Crystals that contain scandium with a target density of states near the Fermi level: a computational search

Among 11 crystals that contain scandium, we seek one with a density of states near the Fermi level of 0.380 states/eV per atom within 0.030 states/eV per atom. The density of states near the Fermi level is calculated for one candidate at a time with PBEsol in GPAW. Earlier calculations provide the mean nearest-neighbour distance for every candidate, as summarised in the following table.

```
candidate  structure  mean nearest-neighbour distance (Å)
ScTaAl2       Pmn2_1                                2.637
ScNbBr2N2      P-6m2                                2.186
Sc2PCl          Fmmm                                2.583
ScAl2P3        P-6m2                                2.528
Sc2TeSeO         R3m                                2.464
Sc3CoC4         Immm                                1.860
NaMg4Sc        F-43m                                3.123
ScVMo2          P2/m                                2.652
ScNbSi2         Amm2                                2.642
ScBSe3         I-4m2                                2.296
ScHf3N4        Pm-3m                                2.246
```

Within crystals that contain scandium, a larger mean nearest-neighbour distance has mostly been found together with a higher density of states near the Fermi level in previous results, and this observation informs which candidate is examined next.

1. We begin with ScNbBr2N2, for which the density of states near the Fermi level comes out as 0.723 states/eV per atom.
2. The result being too high, the search proceeds to Sc3CoC4, whose mean nearest-neighbour distance of 1.860 Å is smaller. It returns 0.381 states/eV per atom.

With this result, the desired crystal has been found after two runs in total.